The aim of this search is to find which of 10 crystals that contain aluminium has a band gap of 0.32 eV, within 0.06 eV. The band gap is calculated for one candidate at a time with PBE in VASP 6.6.1. Earlier calculations provide the mean nearest-neighbour distance for every candidate, as set out in the following table.

```
candidate	mean nearest-neighbour distance (Å)
LuAlCdC2 (P-4m2)	2.33
Al7Sb5As2 (R3m)	2.60
Al3Ga3As2P4 (Pmm2)	2.41
AlGaIn2O6 (P-6m2)	1.98
AlIn7P8 (P-42m)	2.52
AlMo3 (P4/mmm)	2.73
Mn2Al4NiAg (Pmmm)	2.60
Al3BN4 (Pm)	1.74
Al8Cu2PtIr (P422)	2.56
Al2Cu2SbPCl2 (C2)	2.29
```

Earlier results for crystals that contain aluminium show that those with a larger mean nearest-neighbour distance mostly have a smaller band gap, and this guides the choice of candidates. The first candidate is Al2Cu2SbPCl2, whose band gap comes out as 1.20 eV. Because the result is too high, a candidate with a larger mean nearest-neighbour distance followed, namely AlIn7P8 with 2.52 Å. The calculated value is 0.73 eV. A straight line through the last two results places the target at a mean nearest-neighbour distance of about 2.72 Å. Of the remaining candidates, AlMo3 comes nearest, at 2.73 Å, and it gave 0.00 eV. As the value is too low, the search moved to a smaller mean nearest-neighbour distance, taking Al7Sb5As2 (2.60 Å). The outcome was 0.34 eV. This crystal meets the requirement, and the search is accordingly closed.